Which of 10 films that contain germanium has a density of states near the Fermi level of 0.53 states/eV per atom, within 0.01 states/eV per atom? We calculate the density of states near the Fermi level with r2SCAN+rVV10 in the unnamed plane-wave code, one candidate at a time. For each candidate we already have the mean nearest-neighbour distance from previous calculations:

\begin{tabular}{lrrr}
\hline
candidate & crystal structure & film & mean nearest-neighbour distance (Å) \\
\hline
Pt2SiGe(010) & P2\_1/m & 7.3 Å & 2.3922 \\
NiPdSiGe(010) & P2\_1/m & 6.9 Å & 2.2921 \\
Th2SiGe(010) & Pmc2\_1 & 17.6 Å & 2.8801 \\
NiGe(100) & Pnma & 5.3 Å & 2.3231 \\
NiPtSiGe(010) & P2\_1/m & 7.1 Å & 2.3060 \\
ThRu2Ge2(100) & I4/mmm & 8.5 Å & 2.5471 \\
Cu3Ge(10-10) & P6\_3/mmc & 13.6 Å & 2.5266 \\
ZrFe6Ge4(0001) & R-3m & 19.7 Å & 2.5261 \\
MoGeO2(11-20) & R-3m & 8.4 Å & 2.0450 \\
HfTiSi2Ge2(110) & F222 & 8.6 Å & 2.5327 \\
\hline
\end{tabular}

Among films that contain germanium, earlier results suggest that the density of states near the Fermi level is mostly higher when the mean nearest-neighbour distance is larger. The search makes use of this trend.

For Pt2SiGe(010), the first candidate, the calculated density of states near the Fermi level is 0.35 states/eV per atom.

The value falls short of the target, so we go to a larger mean nearest-neighbour distance. For ThRu2Ge2(100) (mean nearest-neighbour distance 2.5471 Å), the result is 0.65 states/eV per atom.

Drawing a straight line through the previous two points, the target should be near a mean nearest-neighbour distance of 2.4851 Å. The nearest remaining candidate is ZrFe6Ge4(0001), at 2.5261 Å, which gives 0.46 states/eV per atom.

That is too low. Moving to a larger mean nearest-neighbour distance, we take HfTiSi2Ge2(110), whose mean nearest-neighbour distance is 2.5327 Å. Its result is 0.53 states/eV per atom.

That is close enough to 0.53 states/eV per atom, and the search among the crystals is complete.